The aim is to identify the biaxial strain in the (0001) plane for which the band gap of SiPbC2 (P3m1) equals 0.436 eV to within 0.010 eV. This is addressed by calculations with VASP at the PBE level. Runs are possible at -3, -2, -1 and 0 % only, and no other settings were considered.

Starting at 0 %, the calculation yields 0.609 eV.

Since the value at the extreme setting used first was too high, the search was continued on the only remaining side, with -2 %. A value of 0.436 eV was obtained.

Since the deviation from 0.436 eV is within the tolerance, this setting was accepted and the search was terminated after two runs.